**Crystals that contain tin: selection by density**

The aim is to find, among 13 crystals that contain tin, one with a density of 8.74 g/cm³ to within 0.20 g/cm³. Candidates are calculated one after another using PBEsol in VASP.

The mean atomic mass is already known for every candidate and is listed below.

| candidate | structure | mean atomic mass (u) |
|---|---|---|
| AuSn2Sb | P-3m1 | 139 |
| Sn2Pb3Se5 | R-3m | 125 |
| MgSnTeSe | R3m | 87 |
| ZrSnS4 | I-4 | 56 |
| Ba3Sr3Sn2S2 | P-4m2 | 98 |
| Hf2NbSnO8 | Amm2 | 58 |
| NiCu2AuSn2 | I4mm | 103 |
| Cu3AuSn4 | C2/m | 108 |
| CdSnS2 | I4/mcm | 74 |
| Sn9C | I-4 | 108 |
| Ge3Sn2Te2Se3 | R3m | 95 |
| Ba4HfTi2SnO12 | Amm2 | 57 |
| Mg2Zn2SiSnO8 | C2/m | 32 |

For crystals that contain tin, earlier results indicate that the density is mostly higher where the mean atomic mass is higher. This trend guides the choice.

The search starts with MgSnTeSe, whose density is found to be 5.55 g/cm³. The value is below the target. Moving to a higher mean atomic mass, the search turns to Sn2Pb3Se5 (125 u), which gives 7.55 g/cm³. Since the result falls short of the target, the next candidate is AuSn2Sb, with a higher mean atomic mass of 139 u. Its result is 8.91 g/cm³. In total three runs were needed to find the crystal that was looked for.